# Determination of the biaxial strain in the (100) plane that gives Ga3InSe4 (Cm) a prescribed effective hole mass

The effective hole mass of Ga3InSe4 (Cm) depends on the biaxial strain in the (100) plane. The setting at which it reaches 0.228 mₑ, within 0.005 mₑ, is located here by calculations with optB88-vdW in CP2K. Structural relaxation preceded these calculations and was carried out with r2SCAN+D3(BJ). Calculations can be performed only at the following settings: -1.6, -0.8, 0 and +0.8 %.

Starting at 0 %, one obtains 0.197 mₑ.

As the result is too low and its dependence on the setting is not yet known, a second run is carried out at -1.6 %. The value obtained is 0.252 mₑ.

Drawing a straight line through the two most recent results, one expects the target at roughly -0.90 %. At -0.8 %, the nearest setting to this, the value is 0.225 mₑ.

This value lies within the tolerance, so no further runs are needed.